Share of Ga replaced by Al needed for a chosen reflectance at 589 nm in Li2GaRh (F-43m)

At what share of Ga replaced by Al does the reflectance at 589 nm of Li2GaRh (F-43m) reach 68.37 %, within 0.06 %? Calculations with PBEsol in GPAW were used to find out. Bear in mind that we can only look at 0, 25, 50, 75 and 100 %, since those are the settings for which runs can be done here.

A first calculation at 100 % yields 68.76 %. The first run sat at one end of the available settings and its value came out too high. That leaves only the settings on one side, so the next run uses 50 %, which gives 68.37 %. That is close enough to the target of 68.37 %, and the search ends.